Runs with PBE in SIESTA 5.4.2 search for the thickness of a film with (110) faces that brings the mean nearest-neighbour distance of AlCu (P4/mmm) to 2.6073 Å, within 0.0008 Å. The available settings are 4.1, 6.2, 8.2 and 10.3 Å, and nothing in between can be run.

At 10.3 Å, the first result is 2.6046 Å. Already at an end of the range, the first run gave a value that is too low. That leaves settings on one side only. Next is 8.2 Å, which gives 2.6050 Å. The change helped but did not suffice. At 6.2 Å, further along, the value is 2.6069 Å. That is within the tolerance of the target, so the search ends.